**Finding the biaxial strain in the (0001) plane that gives AlGaIn2O6 (R3) a chosen volume per atom**

This example asks at which biaxial strain in the (0001) plane the volume per atom of AlGaIn2O6 (R3) equals 10.866 Å³, to within 0.030 Å³. We answer it by calculations in SevenNet with SevenNet-0. Calculations are available only at the following settings: -4.5, -3, -1.5 and 0 %.

A first run at 0 % yields 11.062 Å³. The value so far is too high. Since stretching a crystal usually gives it more volume, the next setting should lie on the side this indicates, so we try -3 %. It gives 10.689 Å³. If we draw a straight line through the last two results, it meets the target near -1.6 %. We run at -1.5 %, the closest setting available, and obtain 10.873 Å³. The search therefore ends after three runs, since the result is within the tolerance.